The goal is a volume per atom of 14.36 Å³ for WMoO6 (P4mm), within 0.02 Å³, by adjusting the biaxial strain in the (001) plane. The runs below were done with PBE in VASP. Runs can be set up at -1, 0, +1 and +2 %, but not at any setting other than these.

A first run at 0 % comes out at 14.44 Å³.

So far the result is too high, and because stretching a crystal usually gives it more volume, the search moves to -1 %. That run gives 14.37 Å³.

That falls within the tolerance around the target, which ends the search.